## Tuning the mean nearest-neighbour distance of Li4VInO6 (Cm) by share of Li replaced by Na

The target is a mean nearest-neighbour distance of 1.7915 Å for Li4VInO6 (Cm), with a tolerance of 0.0090 Å. The setting varied is share of Li replaced by Na, and each point is calculated with PET-OMAD-S+D3(BJ) in UPET. Only 0, 25, 50, 75 and 100 % can be used as settings for the runs.

We start at 25 % and obtain 1.8395 Å. The value is above the target. To see the direction of change, the next run is at 75 %, which gives 1.9076 Å.

The result moved away from the target. Reversing direction, the next run at 0 % returns 1.7952 Å. The tolerance is met, and the search concludes.